# Tuning the extinction coefficient at 589 nm of CdGeP2 (I-42d) by biaxial strain in the (110) plane

Problem: find the biaxial strain in the (110) plane at which the extinction coefficient at 589 nm of CdGeP2 (I-42d) reaches 0.27 within 0.01. The extinction coefficient at 589 nm is calculated with r2SCAN (shifted to the DD-r2SCANH gap) in VASP. Only the settings 0, +0.8, +1.6 and +2.4 % can be computed.

A first calculation at 0 % returns 0.17. An extreme setting was used first and gave a value below the target. The search is thus confined to the settings on the opposite side, of which +0.8 % is taken next. It yields 0.19. Since the value approached the target without reaching it, the setting is moved further, to +1.6 %, giving 0.23. From the last two runs a linear estimate gives about +2.40 %, so the next run is at +2.4 %, the nearest setting to it. It returns 0.27. With this result the target of 0.27 is reached within the tolerance, and the search stops.